## Determination of the strain along [11-20] under uniaxial stress that gives CeIr3 (R-3m) a prescribed transverse strain

For CeIr3 (R-3m), the strain along [11-20] under uniaxial stress is sought at which the transverse strain equals 0.253 %, within 0.060 %. Calculations with BEEF-vdW, carried out in VASP, provide the answer. Calculations can be performed only at the following settings: -1.6, -0.8, +0.8 and +1.6 %.

At +0.8 %, the starting point, the result is -0.294 %.

The value obtained so far is too low. Since a crystal that is stretched in one direction usually shrinks across it, the next run is made at -0.8 %, which gives 0.283 %. The result is thus close enough to the target, and the search is complete after two runs.